We want to find the thickness of a film with (001) faces at which KI (rock salt) has a band gap of 3.80 eV, to within 0.01 eV. The calculations use LDA in FLEUR MaX-R8.1. The structures used here had already been relaxed with PBEsol. Keep in mind that the runs are limited to 7, 10.5, 14 and 17.5 Å.

Starting at 17.5 Å, we obtain 3.77 eV.

We started at the edge of the range and landed too low. From here the search can only go one way, so we try 14 Å. This gives 3.80 eV.

That is within the tolerance, so the search ends here after two runs.